For InN (rock salt), we want a Debye temperature of 491.50 K (within 20.00 K) and ask which share of In replaced by Sc gives it. Calculations with PET-OMAD-S in UPET 0.3.1 were used to find out. Only the settings 0, 25, 50, 75 and 100 % were possible for the runs.

We started at 25 % and got 542.48 K.

The value is above the target, but from a single run we do not know in which direction to move. A second run at 0 % gives 486.53 K.

This meets the target of 491.50 K within the tolerance, which ends the search.

To hit 491.50 K exactly, interpolation between the runs suggests a setting of about 2.2 %.